Search among crystals that contain aluminium for a given Debye temperature

We seek, among 16 crystals that contain aluminium, one whose Debye temperature is 348 K within 9 K, calculating the Debye temperature of one candidate at a time with LDA in GPAW 26.7.0. Candidates and their known mean atomic mass:

| candidate | structure | mean atomic mass (u) |
|---|---|---|
| AlIn2AsP2 | I-4m2 | 66 |
| NbAlCu2 | Heusler | 62 |
| AlAs | wurtzite | 51 |
| Al3AsP2 | Imm2 | 36 |
| AlSb | zinc blende | 74 |
| AlInAs2 | R3m | 73 |
| Al2BiAs | P3m1 | 84 |
| Al4SbAs2P | P-42m | 51 |
| Al2NiCu | P4/mmm | 44 |
| Al3SbAs2 | P3m1 | 59 |
| AlNiCu | Imm2 | 50 |
| Al3As2P | P3m1 | 44 |
| AlInCdSe4 | I-4 | 81 |
| ZnAl2Se4 | I-4 | 62 |
| La2YAlO6 | R-3 | 49 |
| Al4AsP3 | P-43m | 34 |

Among crystals that contain aluminium, a higher mean atomic mass has mostly gone with a lower Debye temperature in earlier results. The choice of candidate follows this trend. Run 1, Al2BiAs: 254 K. Too low. Next candidate, lower in mean atomic mass: NbAlCu2 (62 u), with 340 K. This meets the target of 348 K, so the search ends with this crystal.